**Setting the volume per atom of NbPSe (Immm) by adjusting the strain along [010] under uniaxial stress**

The task is to find the strain along [010] under uniaxial stress at which NbPSe (Immm) has a volume per atom of 17.53 Å³, to within 0.02 Å³. The volume per atom is calculated with PET-MAD-S 1.6 in UPET 0.3.1. Only the settings 0, +1, +2 and +3 % are available for the runs, so the answer has to be one of these.

A first run is made at 0 %, and it gives 17.36 Å³.
The value so far is too low. Since stretching a crystal usually gives it more volume, the next setting to try is +1 %, which gives 17.45 Å³.
A straight line through the last two runs reaches the target at about +1.9 %. The nearest available setting is +2 %, which gives 17.57 Å³.
Since +1 % and +2 % are neighbouring settings whose results enclose the target of 17.53 Å³, and neither result falls within the tolerance, no available setting meets the target. We report +2 %, which comes closest with 17.57 Å³. A straight line between the two results puts the target at about +1.7 %.

Every calculation mentioned above appears in the table below, listed in the order it was run.

```
strain (%)  volume per atom (Å³)
0                          17.36
1                          17.45
2                          17.57
```